The task is to find the biaxial strain in its plane that gives ZrS2 (single layer) a minimum optical phonon frequency of 171.53 cm⁻¹ within 1.00 cm⁻¹. Each run is a SevenNet-0+D3(BJ) calculation in SevenNet 0.13.0. We can run the calculations at -2, -1, 0, +1 and +2 % and at no other setting.

The first run, at 0 %, gives 166.52 cm⁻¹. That is too low, and one run does not show which way to go, so the second run is at +1 %. It gives 161.10 cm⁻¹. A linear estimate from the last two points puts the target near -0.9 %. The closest setting that can be run is -1 %, and it gives 171.38 cm⁻¹. That is within the tolerance, so the search stops here.

For reference, this is the full list of runs, in the sequence they were carried out:

| strain (%) | min. optical phonon at Γ (cm⁻¹) |
|---|---|
| 0 | 166.52 |
| 1 | 161.10 |
| -1 | 171.38 |